This section determines the pressure at which the shortest interatomic distance of CoGe2 (Cmce) reaches 2.449 Å, within 0.002 Å. The answer is obtained from PBEsol calculations in the unnamed plane-wave code. The available runs are restricted to the settings -2, -1, 0, 0.3, 0.7, 1.5, 3, 5, 7.5 and 10 GPa.

At 5 GPa, the first run yields 2.408 Å. It is known that pressure usually brings the atoms closer together. With the present value too low, the appropriate next setting is 0.3 GPa, and it gives 2.434 Å. From the last two runs, a linear estimate puts the target at approximately -2.41 GPa. The next run is therefore at -2 GPa, the nearest setting available, and gives 2.448 Å. This meets the target within the tolerance, and the search is concluded.